We determine at what strain along [001] under uniaxial stress the minimum direct gap of HfSnO4 (Cmmm) comes to 2.53 eV within a tolerance of 0.01 eV. The calculations are carried out with optB88-vdW in CP2K 2026.2. The structures used here were not relaxed in the present calculations but had previously been relaxed with PBEsol. The setup permits computations at -2.4, -1.2, 0, +1.2 and +2.4 %, and no further settings are included in the series.

Starting at 0 %, we obtain 2.48 eV. The first value is below the target, and to learn which direction to take, we perform a second run at +2.4 %, where the result is 2.36 eV. From a straight line through the last two points, the target should lie at about -1.0 %. The closest setting that can be used is -1.2 %, which yields 2.53 eV. That is close enough to the target, so the search stops at this point, having taken three runs.